Crystals that contain zirconium selected by formation energy

This section identifies which of 15 crystals that contain zirconium has a formation energy of -3.37 eV/atom, within 0.10 eV/atom. The formation energy is calculated for one candidate at a time with SevenNet-l3i5 in SevenNet.

The mean nearest-neighbour distance of every candidate is known from earlier calculations and is given in the following table.

| candidate | structure | mean nearest-neighbour distance (Å) |
|---|---|---|
| ZrCdCu2Se4 | I-42m | 2.51 |
| BaSrZrSnO6 | I-4 | 2.23 |
| ZrHf3N4 | Pm-3m | 2.28 |
| ZrPt3Si4 | Pm | 2.49 |
| Zr2HfTi3H6 | Pm | 1.91 |
| Zr3Hf3AlGe | R-3 | 2.78 |
| Sr2ZrTiO6 | Amm2 | 2.08 |
| Zr3Hf2O10 | C2/m | 2.20 |
| Zr4Al2CN | P-3m1 | 2.47 |
| Zr4TiO10 | Immm | 2.17 |
| Zr4Ni7Ge6 | Im-3m | 2.52 |
| Zr2HfN3 | C2/m | 2.26 |
| Zr3Al3PdRh2 | P-62m | 2.71 |
| ZrHf2TiO8 | Pm | 2.03 |
| ZrHfSi2O8 | Pmm2 | 1.87 |

Among crystals that contain zirconium, a larger mean nearest-neighbour distance has in earlier results mostly gone together with a higher formation energy, and the selection follows this relation.

Zr3Al3PdRh2 is taken first and gives -0.84 eV/atom. A result above the target calls for a crystal with a smaller mean nearest-neighbour distance. The next candidate, Zr4TiO10 (2.17 Å), gives -3.16 eV/atom. Joining the two latest results by a straight line gives a mean nearest-neighbour distance of roughly 2.12 Å for the target. Among those left, Sr2ZrTiO6 (2.08 Å) is nearest, and its result is -3.16 eV/atom. The value lies above the target. The search therefore moves to ZrHf2TiO8, with a smaller mean nearest-neighbour distance of 2.03 Å, and obtains -3.32 eV/atom. The result matches the target of -3.37 eV/atom within the tolerance, so this is the crystal that was looked for.